Question: which of the 13 crystals of space group I-4m2 reaches a density of states near the Fermi level of 0.587 states/eV per atom, within 0.020 states/eV per atom? It is answered by calculating one candidate at a time with r2SCAN+rVV10 in VASP. All structures come from an earlier relaxation with r2SCAN, a different method.

The table gives the known mean atomic mass of the candidates:

| candidate | mean atomic mass (u) |
|---|---|
| NiCu2Ag | 73.41 |
| InSnO4 | 49.59 |
| TlAgTe2 | 141.86 |
| TiWO4 | 49.28 |
| Si5Ge2C3 | 32.17 |
| In2GeS4 | 61.50 |
| TlAuTe2 | 164.14 |
| In2BSbAs2 | 85.34 |
| TlAuSe2 | 139.82 |
| Si2GeSnC2 | 45.26 |
| GaSb | 95.74 |
| Ta2Ge2SnC | 106.31 |
| PdPtSi | 109.86 |

Among crystals of space group I-4m2, a higher mean atomic mass has mostly gone with a higher density of states near the Fermi level in earlier results, so the search uses this as a guide. First comes TlAgTe2. Its density of states near the Fermi level is 0.359 states/eV per atom. To bring the value up, TlAuTe2 is taken next, since its mean atomic mass is higher (164.14 u). The result is 0.573 states/eV per atom. This is the crystal that was looked for, so the search ends here.